We have 10 crystals of three elements, and we want to find one with a bulk modulus of 17.1 GPa, within 1.0 GPa. The bulk modulus is calculated with rev-vdW-DF2 in VASP 6.6.1, one candidate at a time. Earlier calculations give us the mean nearest-neighbour distance of every candidate. These values are collected in the following table.

<table>
<tr><th>candidate</th><th>structure</th><th>mean nearest-neighbour distance (Å)</th></tr>
<tr><td>SrIBr</td><td>P3m1</td><td>3.136</td></tr>
<tr><td>Al2TeSe</td><td>R3m</td><td>2.566</td></tr>
<tr><td>Mg3H4O5</td><td>P-3m1</td><td>1.347</td></tr>
<tr><td>Mg3I5Cl</td><td>P31m</td><td>2.757</td></tr>
<tr><td>HfSeS</td><td>R3m</td><td>2.605</td></tr>
<tr><td>Al2TeSe</td><td>P3m1</td><td>2.566</td></tr>
<tr><td>SnSeS</td><td>P-3m1</td><td>2.654</td></tr>
<tr><td>HgSnS2</td><td>R3m</td><td>2.607</td></tr>
<tr><td>Ge3SnO6</td><td>R3</td><td>1.958</td></tr>
<tr><td>ReWTe4</td><td>P-6m2</td><td>2.721</td></tr>
</table>

Earlier results for crystals of three elements show that those with a larger mean nearest-neighbour distance mostly have a lower bulk modulus. We can use this to guide our choice among the candidates.

To begin, we calculate HfSeS and obtain a bulk modulus of 38.6 GPa. To bring the value down, a crystal with a larger mean nearest-neighbour distance is needed. SrIBr, with a mean nearest-neighbour distance of 3.136 Å, gives 13.1 GPa. Since the value is too low, a crystal with a smaller mean nearest-neighbour distance is chosen next. This is Mg3I5Cl, with 2.757 Å, and it gives 17.4 GPa. We can stop here: this crystal meets the target of 17.1 GPa.